Finding a crystal with a set bulk modulus among crystals that contain magnesium

To find which of 11 crystals that contain magnesium reaches a bulk modulus of 41.3 GPa within 4.0 GPa, we ran MACE-MPA-0+D3(BJ) calculations in MACE 0.3.16, one candidate at a time.

Each candidate's volume per atom had been calculated earlier. These values are given below.

\begin{tabular}{lrr}
\hline
candidate & structure & volume per atom (Å³) \\
\hline
Mg4GeSnO8 & P2/m & 10.579 \\
Mg3SeO6 & R-3 & 10.363 \\
Mg6SiGe2 & Immm & 20.645 \\
Mg2Al2Te2S3 & P-3m1 & 23.789 \\
MgAl4CdO8 & F-43m & 10.084 \\
MgGa2In2CdO8 & Pm & 12.472 \\
MgZnCd2Te4 & Cm & 33.020 \\
Mg4ZrGeO8 & I-4 & 13.177 \\
MgSiP2O8 & Amm2 & 10.225 \\
MgZn4Te5 & R3m & 29.530 \\
Mg3Zn4CdO8 & P3m1 & 12.492 \\
\hline
\end{tabular}

Earlier results had shown that, for crystals that contain magnesium, the volume per atom and bulk modulus mostly move in opposite directions, a larger volume per atom going with a lower bulk modulus. This informed the choice.

First calculated was Mg4GeSnO8, with a bulk modulus of 144.5 GPa. Too high. The next candidate, MgZn4Te5, had a larger volume per atom of 29.530 Å³ and came out at 50.0 GPa. A straight line through the last two results put the target at a volume per atom of about 31.275 Å³. The nearest remaining candidate was MgZnCd2Te4 (33.020 Å³), which gave 41.5 GPa. This crystal met 41.3 GPa, which ended the search after three runs.